### Biaxial strain in the (010) plane as a route to a target volume per atom in TaWN2 (Pmm2)

The question here is the biaxial strain in the (010) plane at which TaWN2 (Pmm2) attains a volume per atom of 10.96 Å³, within 0.02 Å³, and it is answered by calculations with PBE in VASP. Runs could be performed at 0, +1, +2 and +3 % and at no other settings.

The first run, at 0 %, gives 10.65 Å³.

The value so far was too low. Since stretching a crystal usually gives it more volume, the next run moved to +1 %, which gave 10.79 Å³.

The last two runs, joined by a straight line, point to about +2.2 %. The closest available setting, +2 %, gives 10.95 Å³.

That result is within the tolerance, and no further runs were needed.